The aim is to identify, among 9 indium vacancies, one with a defect formation energy of 7.95 eV (within 0.10 eV), calculating candidates one after another with SevenNet-0 in SevenNet 0.13.0.

Earlier calculations provide the outward shift of the neighbours of each candidate, as given in the table below.

| candidate | crystal structure | defect | mean outward shift of neighbours (Å) |
|---|---|---|---|
| AlInSbAs | R3m | In vacancy (next to 1 As and 3 Sb), cell of 31 atoms | -0.4 |
| ScIn3O6 | R3 | In vacancy (site 1 of 3), cell of 29 atoms | 0.2 |
| In3SbAsP | Imm2 | In vacancy (next to 2 As and 2 P), cell of 29 atoms | -0.3 |
| Al5In2P7 | R3m | In vacancy (site 1 of 2), cell of 41 atoms | -0.4 |
| InSb | zinc blende | In vacancy, cell of 31 atoms | -0.3 |
| AlIn2Cu3O6 | C2/m | In vacancy, cell of 35 atoms | 0.2 |
| AlIn2Sb3 | P3m1 | In vacancy (site 1 of 4), cell of 35 atoms | -0.4 |
| In2SbAs | P3m1 | In vacancy (next to 1 As and 3 Sb), cell of 35 atoms | -0.4 |
| In3AsP2 | I-4m2 | In vacancy (next to 4 P), cell of 29 atoms | -0.3 |

In earlier results for indium vacancies, a larger outward shift of the neighbours usually came with a higher defect formation energy. Candidates were selected with this in mind. For the In vacancy in In2SbAs, the first candidate, the result is 1.14 eV. Since the value falls short, a candidate with a larger outward shift of the neighbours comes next. That is the In vacancy in ScIn3O6 (0.2 Å), which gives 7.92 eV. Because this result lies within the tolerance, this crystal is the one sought, identified after two runs.